The aim of this numerical experiment is to find, among 12 crystals of space group P-3m1, one whose mean nearest-neighbour distance is 2.708 Å within 0.030 Å. The mean nearest-neighbour distance is calculated with PET-MAD-S 1.6 in UPET, one candidate at a time. For every candidate the mean atomic mass is known in advance, and it is given in the table below.

\begin{tabular}{lr}
\hline
candidate & mean atomic mass (u) \\
\hline
Zr2HfS6 & 61.5 \\
V3WN4 & 49.1 \\
Hf3CN2 & 95.9 \\
TiNbN2 & 42.2 \\
GeSn2S3 & 67.7 \\
Li2TiN2 & 18.0 \\
SrHfBr2 & 106.5 \\
Zr3C2 & 59.5 \\
YCd2Ge2 & 91.8 \\
Cd3P2 & 79.8 \\
TiTa2C3 & 74.3 \\
Ba2ZrHfS6 & 73.7 \\
\hline
\end{tabular}

For crystals of space group P-3m1, earlier results indicate that a higher mean atomic mass mostly comes with a larger mean nearest-neighbour distance, so the next candidate is picked accordingly.

As the first candidate we take Zr2HfS6. Its mean nearest-neighbour distance comes out at 2.560 Å.

Since the result lies below the target, we turn to a crystal with a higher mean atomic mass, namely Ba2ZrHfS6 at 73.7 u. It gives 2.723 Å.

This crystal thus meets the target within the tolerance, which concludes the search after two runs.